To find a crystal among 8 crystals that contain niobium whose formation energy equals -3.23 eV/atom within 0.10 eV/atom, we calculated the formation energy candidate by candidate using LDA in SIESTA.

Values of the volume per atom for all candidates are available from earlier calculations and are listed below.

```
candidate   structure  volume per atom (Å³)
NbMo3Se5S3         Pm                 19.08
Nb2TeS3          Imm2                 20.55
NbMoTe2Se2         Pm                 22.79
Na2TaNbO6         R-3                 11.49
Sc2TaNbO8          P1                 10.42
Hf2NbFeO8        Cmm2                 11.44
NbW2MoS8        P-6m2                 17.19
Ta3Nb5           Pmmm                 17.20
```

Earlier results for crystals that contain niobium link a larger volume per atom to a higher formation energy in most cases, and this tendency served as a guide in choosing among them. For the first candidate, Nb2TeS3, we obtain a formation energy of -1.12 eV/atom. This is above the target, so we turned to a crystal with a smaller volume per atom, namely Na2TaNbO6 (11.49 Å³), which gives -3.06 eV/atom. A straight line through the last two results puts the target at a volume per atom of about 10.70 Å³. Of those left, Sc2TaNbO8 comes nearest (10.42 Å³), and it gives -3.63 eV/atom. A straight line through the last two results puts the target at a volume per atom of about 11.17 Å³. Of the candidates left, Hf2NbFeO8 comes nearest, with 11.44 Å³. It gives -3.16 eV/atom. This candidate is accordingly the crystal in question, which brought the search to an end.